At which pressure does CsBr (rock salt) have a volume per atom of 45.29 Å³, within 0.30 Å³? We answer this question with SCAN calculations in VASP. Only the settings 0, 1, 2 and 3 GPa are open to us for calculations.

The search starts at 0 GPa, where the result is 48.32 Å³. So far the result is too high. We know that pressure lowers the volume per atom. This points to 2 GPa, which yields 43.11 Å³. The last two runs suggest, by a straight line, that the target lies at about 1.2 GPa. We therefore run at 1 GPa, the closest available choice, and get 45.25 Å³. This lies within the tolerance of the target, so the search ends after three runs.